Search among crystals that contain antimony for a given minimum direct gap

This section searches 8 crystals that contain antimony for one with a minimum direct gap of 5.1 eV to within 0.1 eV, calculating the minimum direct gap of each candidate in turn with LAK in VASP.

Known mean atomic mass of the candidates:

| candidate | mean atomic mass (u) |
|---|---|
| Hf4CoIr3Sb4 (P-43m) | 153.05 |
| Al5Sb3As2 (I-4m2) | 65.00 |
| Ti4CoIr3Sb4 (P-43m) | 109.51 |
| B3SbO6 (C2) | 25.02 |
| BaSrScSbO6 (R3) | 48.77 |
| Li3SbS4 (I-43m) | 33.85 |
| TlSbO3 (R-3) | 74.83 |
| NaSbO3 (R-3) | 38.55 |

Among crystals that contain antimony, a higher mean atomic mass mostly goes with a smaller minimum direct gap, according to earlier results. The choice of the next candidate follows this trend. The first candidate is BaSrScSbO6. Its minimum direct gap comes out as 4.5 eV. Below target, so the next choice is Li3SbS4, with a lower mean atomic mass of 33.85 u. It yields 2.7 eV. For Li3SbS4 the value departs from the target despite its mean atomic mass. Factors other than mean atomic mass play a role, and the search goes on. Since the result falls short of the target, the search turns to B3SbO6, whose mean atomic mass is lower, at 25.02 u. Its result is 5.0 eV. This is within the tolerance of the target, so this crystal is the one sought.